### Biaxial strain in the (010) plane and the volume per atom of Ti2Nb3CN4 (Immm)

For Ti2Nb3CN4 (Immm), the biaxial strain in the (010) plane is sought that gives a volume per atom of 10.373 Å³ to within 0.030 Å³. Each setting is evaluated with PET-OMAD-S in UPET 0.3.1. Because the runs were restricted to -1.2, 0, +1.2 and +2.4 %, intermediate settings are not considered here.

The search begins at 0 %, where the result is 10.157 Å³.

It is known that stretching a crystal usually gives it more volume. With the current value too low, the search therefore continues at +1.2 %, where the result is 10.357 Å³. Since the target of 10.373 Å³ is met within the tolerance, the search stops here.